Determination of the strain along [001] under uniaxial stress that gave SnO2 (rutile) the wanted maximum zone-centre phonon frequency without LO shift

The objective was a maximum zone-centre phonon frequency without LO shift of 740.80 cm⁻¹ (tolerance 0.70 cm⁻¹) for SnO2 (rutile), adjusted through the strain along [001] under uniaxial stress. Runs were done in VASP with PBEsol. Only the settings -3, -1.5, 0, +1.5 and +3 % were available for runs.

The starting point was +3 %. The result was 727.28 cm⁻¹. The initial setting was at one end of the range, and the result was too low. All remaining candidates lay on one side of it. The next run used 0 % and gave 733.48 cm⁻¹.

A straight-line estimate through the last two results gave roughly −3.5 %. Rounded to the nearest available setting, −3 %, this yielded 740.36 cm⁻¹. The tolerance was met, and the search ended here.